This memo sets out a search among 10 crystals that contain manganese for a net spin moment per atom of 1.25 μB within 0.03 μB, calculating one candidate at a time with r2SCAN+rVV10 in VASP. All structures were first relaxed at the PBEsol level. For each candidate, the density of states near the Fermi level from previous calculations is tabulated below.

| candidate | structure | DOS within 0.2 eV of the Fermi level (states/eV per atom) |
|---|---|---|
| MnFeCo2Ni4 | P-4m2 | 0.66 |
| MnFe | CsCl type | 0.99 |
| MnPd2Sb | Heusler | 0.33 |
| MnFeNi3Pd3 | P4mm | 0.51 |
| Sr2MnFeO6 | P4/mmm | 0.09 |
| MnNi2Sn | Heusler | 0.50 |
| MnAlAgPt | F-43m | 0.35 |
| MnFe2Pd5Pt2 | P4mm | 0.76 |
| MnCo3 | P4/mmm | 0.76 |
| MnAgPtSn | F-43m | 0.32 |

In crystals that contain manganese, earlier calculations show the net spin moment per atom tending to be larger when the density of states near the Fermi level is higher. Candidates are chosen with this in mind. First candidate: Sr2MnFeO6, giving a net spin moment per atom of 0.70 μB. This is below the target, so a crystal with a higher density of states near the Fermi level was chosen next: MnNi2Sn, whose density of states near the Fermi level is 0.50 states/eV per atom. It gives 1.09 μB. The straight line through the two latest results meets the target at a density of states near the Fermi level of about 0.67 states/eV per atom. Among the remaining crystals MnFeCo2Ni4, with 0.66 states/eV per atom, is closest, and its result is 1.54 μB. From the last two results, a linear estimate puts the target at a density of states near the Fermi level of roughly 0.56 states/eV per atom. Among those left, MnFeNi3Pd3 is nearest with 0.51 states/eV per atom. It yielded 1.26 μB. This crystal meets the requirement, and no further candidates need checking.